## Searching crystals that contain thallium for a target minimum direct gap

Target: a minimum direct gap of 0.411 eV, tolerance 0.070 eV, among 13 crystals that contain thallium. The calculations use WC in GPAW and treat one candidate at a time. Structure relaxation precedes these calculations and uses PBE.

The mean atomic mass of each candidate, known beforehand, appears below.

```
candidate,structure,mean atomic mass (u)
VTl3Se4,I-43m,122.5
TlBiTe2,R-3m,167.1
TaNbTl6O8,Amm2,101.8
NbVTl6O8,Amm2,93.6
Tl6TeO6,R-3,111.5
Tl2CdGeTe4,I-42m,138.0
LuTlTe2,R-3m,158.6
KTlF4,I4/mcm,53.2
TiTl2CdTe4,I-42m,134.9
TaTl3Se4,I-43m,138.7
NbTl3Se4,I-43m,127.7
LiTlBr2,P4/mmm,92.8
Tl2CdSnTe4,I-42m,143.8
```

For crystals that contain thallium, earlier results link a higher mean atomic mass to a smaller minimum direct gap in most cases. The search uses this to pick candidates.

The first calculation treats Tl6TeO6 and yields 1.523 eV. The result exceeds the target. We move to a higher mean atomic mass and pick LuTlTe2 (158.6 u), which gives 1.390 eV. Since the value is too high, we choose TlBiTe2, whose mean atomic mass is higher at 167.1 u. Its result is 0.364 eV. This is the crystal sought. The search takes three runs in all.